On the number of layers required for a given mean nearest-neighbour distance of SnSe (Pnma)

The task is to find the number of layers at which the mean nearest-neighbour distance of SnSe (Pnma) reaches 2.7469 Å, within 0.0020 Å. This is answered by calculations with rev-vdW-DF2 in Quantum ESPRESSO 7.5. Runs are possible at 1, 2, 3 and 4 layers, and at no intermediate or other setting.

A first run is made at 3 layers. It gives 2.7578 Å. As the value exceeds the target and one point gives no direction, a second calculation is carried out at 1 layer. It yields 2.7250 Å. The runs at 1 layer and 3 layers lie on either side of the target. The next run, at 2 layers, gives 2.7458 Å. This lies within the tolerance of the target value, and no further runs are needed.